The question is at which strain along [100] under uniaxial stress the volume per atom of YAl2GaN4 (C2/m) reaches 10.115 Å³, within 0.006 Å³. Calculations with PBEsol in VASP answer it. Values can be obtained at -1, -0.5, 0, +0.5 and +1 %, but not in between.

The first run, at 0 %, gives 10.158 Å³.

The next run uses −0.5 % and gives 10.128 Å³. This choice follows from the last result, which was too high, and from the fact that stretching a crystal usually gives it more volume.

The target is not yet reached, though the step went the right way. The next run at −1 % gives 10.099 Å³.

Between −1 % and −0.5 % there is no further setting. The target of 10.115 Å³ falls between their results, but neither lies within the tolerance. So the search stops here. The closer one is −0.5 %, giving 10.128 Å³. A linear estimate places the target at about −0.72 %.